Among 14 crystals of space group Imm2, we seek one whose maximum zone-centre phonon frequency without LO shift is 649.29 cm⁻¹ within 10.00 cm⁻¹, calculating candidates one by one with PET-OMAD-S in UPET. The following table collects the bulk modulus of each candidate from earlier calculations.

```
candidate   bulk modulus (GPa)
Si4Ge5Sn                 69.73
In7Sb3As3P               47.90
Re3WB8                  316.79
Si4Ge3Sn3                62.10
Si3Ge2Sn                 69.61
Al5Sb3As2                56.60
Hf4NbC3N2               249.23
GaIn2Sb3                 44.78
Cd5TeSe2S2               51.49
Al3SbAsP                 65.36
GaIn2AsN2               101.27
Ga3AsP2                  72.48
SiSn                     53.09
GaIn4N5                 137.30
```

The choice is guided by earlier results for crystals of space group Imm2: in these, a higher bulk modulus mostly comes with a higher maximum zone-centre phonon frequency without LO shift.

1. Si4Ge5Sn comes first and gives 392.37 cm⁻¹.
2. A value that is too low calls for a higher bulk modulus, so Hf4NbC3N2, whose bulk modulus is 249.23 GPa, is calculated next, giving 644.36 cm⁻¹.

This is the crystal that matches 649.29 cm⁻¹, found after two runs.